For BP (zinc blende), the question is which biaxial strain in the (001) plane yields a volume per atom of 11.963 Å³ within 0.020 Å³. Calculations with PET-MAD-S 1.6, carried out in UPET, provide the answer. No settings other than 0, +0.8, +1.6 and +2.4 % were considered in the runs.

A first calculation at +0.8 % gives a value of 11.835 Å³. The current value is too low, and the physics offers a clear guide here: stretching a crystal usually gives it more volume. Following this, the search turns to +1.6 %, where the value is 11.972 Å³.

The value falls within the tolerance, and the search stops here, having used two runs. To reach exactly 11.963 Å³, an interpolation between the runs suggests a setting of about +1.547 %.